The task is to find, among 13 crystals that contain yttrium, a crystal whose mean nearest-neighbour distance lies within 0.040 Å of 2.124 Å. Candidates are calculated one after the other with PBEsol in VASP.

The table below gives the known mean atomic mass of each candidate.

\begin{tabular}{lrr}
\hline
candidate & structure & mean atomic mass (u) \\
\hline
La3Lu4YO12 & Pm & 69.9 \\
Ba2YBiO6 & Fm-3m & 66.9 \\
GdYPt2Pb2 & R3m & 175.1 \\
YAlO3 & Imma & 32.8 \\
NaYZr2O6 & Pmm2 & 39.0 \\
CaYPS & P4/mmm & 48.0 \\
BaYMn2O5 & P4/mmm & 46.2 \\
Na2YBiSb & P4/nmm & 93.1 \\
Cs2Y2Hg2Se3S3 & Cm & 98.2 \\
YZnSn & P6\_3/mmc & 91.0 \\
YHf & C2/m & 133.7 \\
LuYSc2Ta4O16 & C2 & 55.6 \\
Y3AlN4 & Pm-3m & 43.7 \\
\hline
\end{tabular}

For crystals that contain yttrium, earlier results indicate that the mean atomic mass and the mean nearest-neighbour distance tend to rise together: a higher mean atomic mass mostly means a larger mean nearest-neighbour distance. The choice of candidates follows this.

The search starts with Ba2YBiO6, which gives a mean nearest-neighbour distance of 2.289 Å. With the value too high, a candidate with a lower mean atomic mass follows. CaYPS, whose mean atomic mass is 48.0 u, gives 2.803 Å. Contrary to the rule of thumb, CaYPS lies further from the target, which shows that the mean atomic mass alone does not decide the result. The search goes on. With the value too high, a candidate with a lower mean atomic mass follows. YAlO3, whose mean atomic mass is 32.8 u, gives 1.955 Å. A straight line through the last two results puts the target at a mean atomic mass of about 35.8 u. Of the candidates left, NaYZr2O6 comes nearest (39.0 u), and it gives 2.059 Å. With the value too low, a candidate with a higher mean atomic mass follows. BaYMn2O5, whose mean atomic mass is 46.2 u, gives 2.099 Å. This is the crystal sought, since its result meets the target of 2.124 Å.